**Biaxial strain in the (111) plane as a means of setting the in-plane stress of Mg4TeSe3 (Pm-3m)**

This entry records the search for the biaxial strain in the (111) plane at which the in-plane stress of Mg4TeSe3 (Pm-3m) reaches -2.77 GPa, within 0.30 GPa. Each run is a PBEsol+D3(BJ)-ATM calculation performed in the unnamed code. Calculations are available only at the following settings: -2, -1, +1 and +2 %.

The initial setting is +2 %, and the corresponding result is 2.45 GPa. So far the result is too high. It is known that more stretching needs more tensile stress. The search therefore moves to +1 %, which yields 1.27 GPa.

A straight line through the last two runs reaches the target at about -2.4 %. The nearest available setting is -2 %, which gives -2.82 GPa. This value meets the target of -2.77 GPa within the tolerance, which concludes the search.